This search covers 12 sheets that contain selenium. The aim is an electron affinity of 4.882 eV, with a tolerance of 0.080 eV, and the electron affinity is computed with LDA in PySCF for one candidate at a time. We did not relax the structures with the same method. They had been relaxed with PBE+D3(BJ) before these calculations. For each candidate, the band gap is known from previous calculations, as listed below.

```
candidate,form,band gap (eV)
Cu2WSe2S2,single layer,1.62
Bi4Te4SeS,single layer,0.90
BiSbSe3,2 layers,0.34
WSe2,5 layers,0.96
ZrSe2,2 layers,0.17
WSeS,4 layers,0.83
BiSbTeSe2,"parallel, Se over Sb",0.60
ZrSeS,"parallel, S over Zr",0.36
W2TeSe3,2 layers,1.02
Bi2Te2Se,3 layers,0.38
MoTeSe,4 layers,0.39
SnSe2,4 layers,0.41
```

A useful guide comes from earlier results for sheets that contain selenium: where the band gap is larger, the electron affinity is mostly smaller.

For the first candidate, WSeS, the result is 3.595 eV.

The target lies higher, so we went to a crystal with a smaller band gap: BiSbSe3, at 0.34 eV, which gives 5.212 eV.

The last two results define a straight line that reaches the target at a band gap of about 0.44 eV. Among those left, SnSe2 is closest (0.41 eV), and its result is 5.551 eV.

Here the rule of thumb fails. SnSe2 moves away from the target, so more than the band gap matters. Since the value is too high, we picked BiSbTeSe2, which has a larger band gap of 0.60 eV. The result is 4.904 eV.

This crystal is the one we were looking for, so the search stops here.